Among 10 crystals of space group P-3m1, a crystal with a density of 3.69 g/cm³, within 0.20 g/cm³, was sought. Candidates were calculated one after another using PET-OMat-S in UPET 0.3.1.

For each candidate, the mean atomic mass was known beforehand:

```
candidate	mean atomic mass (u)
MnFeSe2	67.2
MnTl2CoBr6	100.2
BaPb2S3	108.0
Fe3Co2Ni	57.3
TiVCrN3	32.1
K2PdC2	41.7
Nb2BiAsS4	74.7
In4Cu7Au	91.8
CsInMo2O8	47.3
ScTiN2	30.2
```

In earlier results for crystals of space group P-3m1, a higher density was mostly found where the mean atomic mass was higher. This trend guided the search.

Nb2BiAsS4 was calculated first and gave 5.94 g/cm³. The value was too high. The search moved to a lower mean atomic mass with CsInMo2O8 (47.3 u), which gave 3.66 g/cm³. The tolerance was met with this crystal, and the search ended.